## Biaxial strain in the (10-10) plane as a means of setting the minimum direct gap of CdHgS2 (P3m1)

The question addressed here is what biaxial strain in the (10-10) plane gives CdHgS2 (P3m1) a minimum direct gap of 0.394 eV, within 0.005 eV. It is answered by a sequence of PBE calculations in SIESTA 5.4.2. Calculations are available only at the following settings: -3.6, -2.4, -1.2 and 0 %.

Starting at -1.2 %, the value obtained is 0.469 eV. Being too high, this value calls for a second run, since the direction cannot be inferred from one point. At -3.6 % the result is 0.394 eV. The deviation from the target is within the tolerance, and the search stops here.